At which strain along [010] under uniaxial stress does the maximum atomic spin moment of TaAl2Co (Fmmm) come to 0.933 μB, within 0.005 μB? Calculations with PBEsol in VASP are used to answer this. No runs can be made at settings other than -1.6, -0.8, 0, +0.8 and +1.6 %.

The first run, at 0 %, gives 0.997 μB.

The result lies above the target. With only one run the trend is unknown, so −1.6 % is tried next and gives 0.933 μB.

This meets the target within the tolerance. The search ends after two runs.